The question here is which of 11 crystals that contain cadmium has an effective electron mass of 0.08 mₑ, within 0.01 mₑ, where the effective electron mass is calculated with PBE+U in VASP one candidate at a time. These calculations start from structures that had already been relaxed with PBEsol. Below is the band gap of every candidate as obtained in earlier calculations.

\begin{tabular}{lr}
\hline
candidate & band gap (eV) \\
\hline
Zn3CdS2O2 (Amm2) & 1.389 \\
TiCdH2O4 (Pm) & 2.860 \\
MnCdTeSe (R3m) & 0.645 \\
Zn3CdO4 (Amm2) & 0.872 \\
Mg2Zn3CdO6 (P3m1) & 1.873 \\
CdSiH2O4 (Pm) & 2.346 \\
Zn3CdSO3 (Pm) & 0.700 \\
CdS (P6\_3mc) & 1.185 \\
Mn2ZnCdTe4 (Cm) & 0.994 \\
Zn2Cd2TeSe3 (Pm) & 0.909 \\
CdZnS2 (P3m1) & 1.489 \\
\hline
\end{tabular}

For crystals that contain cadmium, earlier results suggest that the band gap and the effective electron mass mostly rise together, so those with a larger band gap tend to have a larger effective electron mass. This guides the choice.

The search begins with TiCdH2O4, at 1.29 mₑ.

Because the result is too high, we choose MnCdTeSe next, whose band gap of 0.645 eV is smaller. Its value is 0.09 mₑ.

This is the crystal we were looking for, so the search ends here, after two runs.